We search 14 single layers for one with an in-plane Young's modulus of 73.7 N/m, within 3.0 N/m. Each candidate is calculated in turn with PBEsol in the unnamed plane-wave code. Earlier calculations give the mean nearest-neighbour distance for every candidate, as listed here.

```
candidate      mean nearest-neighbour distance (Å)
Cd2PbBr6                                    2.8048
MgTiO3                                      1.9042
PtS2                                        2.3765
VWTe4                                       2.6699
Ti2WTe3Se3                                  2.5823
Ba3SrI4F4                                   2.8553
TaNbS4                                      2.4537
SrSnO2                                      2.1929
ZrW2MoSe8                                   2.5395
GaSe                                        2.4447
TiW2Te3Se3                                  2.5919
Ga4In2Te2Se3S                               2.4735
NbWTe4                                      2.7277
Zr3SeS5                                     2.5550
```

The choice is guided by a trend seen in earlier results for single layers: a larger mean nearest-neighbour distance mostly means a lower in-plane Young's modulus. We start with TaNbS4, which gives 101.4 N/m. The result is above the target. Next is NbWTe4, with a larger mean nearest-neighbour distance of 2.7277 Å, which gives 58.9 N/m. A straight line through the last two results puts the target at a mean nearest-neighbour distance of about 2.6323 Å. Of the crystals left, VWTe4 comes nearest, at 2.6699 Å, and gives 61.1 N/m. This is too low, so we go to a crystal with a smaller mean nearest-neighbour distance: ZrW2MoSe8, whose mean nearest-neighbour distance is 2.5395 Å. It gives 86.2 N/m. A straight line through the last two points reaches the target at a mean nearest-neighbour distance near 2.6044 Å. The best match left is TiW2Te3Se3, with a mean nearest-neighbour distance of 2.5919 Å, which gives 70.1 N/m. The result is below the target. Next is Zr3SeS5, with a smaller mean nearest-neighbour distance of 2.5550 Å, which gives 73.4 N/m. With 73.4 N/m, Zr3SeS5 meets the target of 73.7 N/m, after six runs.